## Which of the crystals that contain barium has the wanted minimum direct gap

The question here is which of 9 crystals that contain barium has a minimum direct gap of 0.954 eV, within 0.200 eV. The minimum direct gap is calculated with HSE06@PBE in GPAW 26.7.0, one candidate at a time. All crystal structures were first relaxed with PBE, and the calculations were then done on those structures. The following table lists the known mean atomic mass of each candidate.

```
candidate           mean atomic mass (u)
BaCaZr2O6 (Amm2)                    45.6
CsBaBr3 (Pnma)                     102.0
Ba3WS6 (Fm-3m)                      78.8
CsBa2AsCl2 (P-6m2)                  92.2
Ba2ZrSnO6 (Fm-3m)                   58.1
Ba2ZnBi2 (Ibam)                    151.6
BaLaGaO4 (I4mm)                     58.6
Ba2TaBiS6 (R-3)                     85.7
Ba3AlAs3 (Cmce)                     94.8
```

In earlier results for crystals that contain barium, the minimum direct gap was mostly smaller when the mean atomic mass was higher. The next candidate is chosen with this in mind.

The search begins with CsBaBr3, and the result is 5.632 eV. The result lies above the target, so the search moves to a higher mean atomic mass. Ba2ZnBi2, at 151.6 u, gives 0.766 eV. So this is the crystal that was looked for, and no further candidates need to be checked.